At which pressure does the lattice parameter a of SrSe (rock salt) reach 6.195 Å, within 0.010 Å? Calculations with r2SCAN in GPAW answer this. Calculations can be done at 0, 2, 4 and 8 GPa and at no other setting.

The first run, at 8 GPa, gives 6.002 Å.

It is known that pressure usually shortens the lattice parameters. With the current value too low, the search continues at 4 GPa, which yields 6.118 Å.

By a linear estimate from the last two runs, the target lies at about 1.3 GPa. The next run is at 2 GPa, the nearest available setting, and gives 6.189 Å.

With this value the target of 6.195 Å is met, and no further run is needed.